This section describes a search for the pressure that brings the volume per atom of Si3GeO8 (Fmm2) to 18.1 Å³, with a tolerance of 0.1 Å³. All runs use PBEsol in VASP. Only the settings 0, 3, 6 and 12 GPa are available for runs.

Starting at 0 GPa, the first result is 18.5 Å³. The next setting is 3 GPa, since the value so far is too high and pressure lowers the volume per atom. The run with 3 GPa returns 18.1 Å³. This result is accepted as within the tolerance, and the search is concluded.